The search covers 10 crystals of space group Cm, looking for one with an effective electron mass of 0.25 mₑ, within 0.02 mₑ. Each candidate is calculated separately with PBEsol in VASP 6.6.1.

Each candidate's band gap has been calculated before. The values are as follows.

| candidate | band gap (eV) |
|---|---|
| HfSi3Ge2N8 | 1.511 |
| NaLi3Ge8N12 | 2.688 |
| Al2In3As4P | 0.550 |
| Al3Ga3InN7 | 1.767 |
| LaAl2Bi5O12 | 2.469 |
| MgCdSeS | 1.498 |
| RbKCu6S4 | 0.459 |
| SrHfTaNbO8 | 3.065 |
| Al5Ga2InN8 | 2.683 |
| ScGa2In3P6 | 0.947 |

Among crystals of space group Cm, a larger band gap has mostly gone with a larger effective electron mass in earlier results, and the search uses this to pick candidates.

For NaLi3Ge8N12, the first candidate, the result is 0.30 mₑ.

That is too high, so the next candidate should have a smaller band gap: Al5Ga2InN8, at 2.683 eV. It gives 0.24 mₑ.

This crystal meets the target, and the search stops here.